Which pressure brings the longitudinal speed of sound of AlSb (zinc blende) to 4.81 km/s, within 0.02 km/s? Calculations with PBEsol, carried out in Quantum ESPRESSO, settle this. The settings open to calculation are 0, 2, 4 and 8 GPa.

We begin at 0 GPa. The result is 4.68 km/s.

With the first run at the edge of the range and its value too low, one side of the range is closed. The next run is at 2 GPa. Its value is 4.81 km/s.

The result falls within the tolerance around the target. The search is complete after two runs.